Selecting from crystals that contain hafnium by elastic constant C33

Among 8 crystals that contain hafnium, we look for one with an elastic constant C33 of 460 GPa within 20 GPa. vdW-DF-cx calculations in SIESTA handle one candidate after the other. Earlier calculations give the volume per atom of each candidate, listed below.

```
candidate	structure	volume per atom (Å³)
HfS2	CdI2 type	21.85
HfO2	P4_2/nmc	11.04
HfWN2	P-6m2	10.81
HfMoN2	P-6m2	10.73
HfSe2	CdI2 type	24.30
HfSiC2	P-4m2	13.13
HfTe2	CdI2 type	29.82
HfSnC2	P-4m2	16.24
```

Among crystals that contain hafnium, a larger volume per atom mostly goes with a lower elastic constant C33, according to earlier results. The search uses this to pick candidates. We start with HfMoN2, whose elastic constant C33 comes out as 503 GPa. Since the value is too high, we move to a larger volume per atom and calculate HfSiC2 (13.13 Å³), which yields 279 GPa. A linear estimate through the last two results gives a volume per atom of about 11.19 Å³ for the target. HfO2, at 11.04 Å³, comes closest among those left and yields 368 GPa. The result falls short of the target. We pick HfWN2, with a smaller volume per atom of 10.81 Å³, and obtain 460 GPa. This crystal meets the target, and the search ends.